At what biaxial strain in the (111) plane does the volume per atom of CdTe (zinc blende) come to 36.910 Å³, within 0.070 Å³? This is answered by calculations with PBE, carried out in CP2K 2026.2. The data set contains runs for -1, 0, +1 and +2 %, and for no other settings.

A first run is made at 0 %. It gives 36.491 Å³.
Because stretching a crystal usually gives it more volume, a value that is too low tells us which side to search next. The next setting is +1 %, with a result of 36.933 Å³.
That lies close enough to the target of 36.910 Å³, so no further runs are needed.